**Tuning the transverse speed of sound of MgO (rock salt) by varying the share of Mg replaced by Cd**

At which share of Mg replaced by Cd does the transverse speed of sound of MgO (rock salt) reach 5.85 km/s, within 0.20 km/s? Answered by PBEsol calculations in VASP. The settings are limited to 0, 25, 50, 75 and 100 %.

At 100 % the result is 2.45 km/s.

Since the first run already sat at an end of the range and came out too low, the search can only move the other way. 75 % gives 2.86 km/s.

Not yet there, so further on to 50 %: 3.41 km/s.

The last step helped but fell short, so 25 % is next, giving 4.30 km/s.

Moving further the same way, to 0 %: 5.96 km/s.

This lies within tolerance. No further runs are needed.

Each run made so far appears below, in the order it was made.

| share replaced (%) | transverse speed of sound (km/s) |
|---|---|
| 100 | 2.45 |
| 75 | 2.86 |
| 50 | 3.41 |
| 25 | 4.30 |
| 0 | 5.96 |